The target is a band gap of 0.528 eV for GaInN2 (R3m). A deviation of up to 0.030 eV is acceptable. We change the share of Ga replaced by Al and calculate with PBE in Quantum ESPRESSO 7.5. The structures used here were not relaxed with the same method. They were relaxed beforehand with PBEsol. Keep in mind that only a few settings are available. They are 0, 33.3, 66.7 and 100 %.

Our starting point is 66.7 %. There the calculation gives 0.737 eV.

The target is lower than this. With only one run, the direction is unknown. So we also calculate at 100 %, which yields 0.911 eV.

A linear estimate from the last two runs points to about 27 %. We cannot use that exact value. The closest setting is 33.3 %, and it gives 0.529 eV.

This value lies within the tolerance. The search ends after three runs.